Calculations with SevenNet-0, performed in SevenNet, are used to locate the biaxial strain in the (001) plane at which Cu (fcc) has a volume per atom of 11.62 Å³, within 0.01 Å³. Calculations are available only at the following settings: -2.25, -1.5, -0.75 and 0 %.

At 0 %, the starting point, the calculation returns 11.79 Å³. It is well established that stretching a crystal usually gives it more volume. As the current result was too high, the setting -1.5 % was the sensible next choice, and it returned 11.68 Å³.

Drawing a straight line through the last two points places the target near -2.32 %. The run is made at -2.25 %, the nearest possible setting, and returns 11.62 Å³. This meets the target within the tolerance, and three runs were needed in all.